The strain normal to the plane of BaTiAg2Se4 (I222) depends on the biaxial strain in the (001) plane. Which biaxial strain in the (001) plane gives 1.2 %, within 0.2 %? PET-MAD-S 1.6 calculations in UPET are used to find out. Runs are available only at -2, -1, +1 and +2 %.

The first run is at +2 %. It gives -1.7 %.

The value is too low, and a crystal that is stretched in a plane usually gets thinner across it. So +1 % comes next. It gives -0.9 %.

A straight line through the two latest runs meets the target at about -1.6 %. At -2 %, the nearest setting, the run gives 2.3 %.

A linear estimate from the last two runs puts the target at about -1.0 %. The next run is at -1 %, the nearest setting. Result: 1.1 %.

That is close enough to 1.2 %. Search done after four runs.